For MgAlInO4 (Imma), the biaxial strain in the (001) plane is to be found at which the volume per atom equals 11.05 Å³ to within 0.01 Å³. The question is answered by calculations with r2SCAN, using VASP. No settings other than -2.25, -1.5, -0.75 and 0 % were considered in the calculations.

A first run is made at 0 %. It gives 11.13 Å³. The next run used -1.5 %, which gave 10.96 Å³. This setting was chosen on the side indicated by physics, since stretching a crystal usually gives it more volume and the preceding value was too high. The target is estimated at about -0.71 % by a straight line through the two latest runs. The nearest setting that can be used is -0.75 %, and it gives 11.05 Å³. The target 11.05 Å³ is thereby reached within the tolerance, and no further runs were made.

In the table below, the runs described above are given in chronological order.

```json
[
  {"strain (%)": 0, "volume per atom (Å³)": 11.13},
  {"strain (%)": -1.5, "volume per atom (Å³)": 10.96},
  {"strain (%)": -0.75, "volume per atom (Å³)": 11.05}
]
```